This section identifies which of 13 crystals that contain molybdenum reaches a volume per atom of 11.60 Å³ to within 0.30 Å³. Each candidate is calculated in turn with optB88-vdW in VASP.

The mean atomic mass of each candidate is already known and is listed below.

| candidate | structure | mean atomic mass (u) |
|---|---|---|
| W7Mo | C2/m | 172.85 |
| CrMoN2 | P6_3/mmc | 43.99 |
| CoMo | Pmma | 77.44 |
| WMoC | Pca2_1 | 97.27 |
| TaWMoN3 | R3 | 83.79 |
| TiMoC | P3m1 | 51.94 |
| RuMoGe2 | P2_1 | 85.57 |
| TiMoN2 | P312 | 42.96 |
| WMoSi3Ge | P4mm | 72.78 |
| WMoN2 | P6_3/mmc | 76.95 |
| W3MoSi8 | C2/m | 72.68 |
| TaW2Mo | Pmmm | 161.15 |
| InMo3 | P4/mmm | 100.67 |

Among crystals that contain molybdenum, a higher mean atomic mass mostly goes with a larger volume per atom, according to earlier results. The search uses this trend.

1. We start with CrMoN2, which gives 9.11 Å³.
2. To raise the result, we select TaWMoN3, with a higher mean atomic mass of 83.79 u. Its value is 10.52 Å³.
3. The linear estimate from the last two results places the target near a mean atomic mass of 114.28 u. The closest remaining candidate is InMo3, at 100.67 u, which yields 17.24 Å³.
4. From the last two results, a linear estimate suggests a mean atomic mass of about 86.50 u. Among the remaining crystals, RuMoGe2 (85.57 u) is closest, and its value is 15.30 Å³.

No untried candidate has a mean atomic mass in the interval from 83.79 u to 85.57 u, which is where the results and the search rule locate the wanted crystal. The search therefore stops here. The nearest result was that of TaWMoN3, 10.52 Å³.